Our question: which of 10 films with (10-10) faces has an electron affinity of 4.88 eV, within 0.10 eV? We calculate the electron affinity for one candidate at a time, with PBE+D3(BJ) in CP2K.

Earlier calculations give the band gap of each candidate. They are listed below.

```
candidate             crystal structure                     film  band gap (eV)
LiCl(10-10)                    wurtzite                    3.4 Å           6.12
SiC(10-10)                     wurtzite         21.4 Å, H-capped           2.47
AlAs(10-10)                           –  14 Å, As at the surface           1.51
AlGa2In3As3P3(10-10)               P31m                   18.5 Å           0.73
CdSe(10-10)                    wurtzite                    3.7 Å           1.83
CdS(10-10)                     wurtzite                   10.7 Å           1.48
Al4SbAs3(10-10)                       –  14 Å, Sb at the surface           0.69
Al2GaB3P3N3(10-10)                 P31m                    9.6 Å           1.65
SnO2(10-10)                      P3_121                    7.6 Å           1.13
Al4As3P(10-10)                        –   14 Å, P at the surface           1.64
```

Among films with (10-10) faces, a larger band gap mostly goes with a smaller electron affinity. This guides our choice.

First up: SnO2(10-10). We get an electron affinity of 5.82 eV. Above the target, so the next candidate should have a larger band gap. SiC(10-10), at 2.47 eV, gives 2.32 eV. A linear estimate from the last two results points to a band gap near 1.49 eV. The closest remaining candidate is CdS(10-10), with 1.48 eV. Its result is 4.43 eV. The search is over, and it found no match. Keep in mind what the rule told us. The wanted band gap lies between 1.13 eV and 1.48 eV. Every untried candidate falls outside this range. For reference, CdS(10-10) gave the closest result, 4.43 eV.